Finding the biaxial strain in the (100) plane that gives Ge2N2O (Cmc2_1) a desired density

For Ge2N2O (Cmc2_1), the biaxial strain in the (100) plane is sought at which its density comes to 4.553 g/cm³, within 0.020 g/cm³, by means of PBE calculations performed with GPAW. Calculations are available only at -2.4, -1.2, 0, +1.2 and +2.4 %, so the answer can be given only in terms of these settings.

The first run, at 0 %, gives 4.372 g/cm³.

The value obtained so far is too low, and since stretching a crystal usually lowers its density, the next run was placed at −1.2 %, which gave 4.459 g/cm³.

A linear estimate from the two latest runs gives about −2.5 % for the target, and the nearest available setting, −2.4 %, produces 4.545 g/cm³.

With this value inside the tolerance, the search is complete, having taken three runs in total.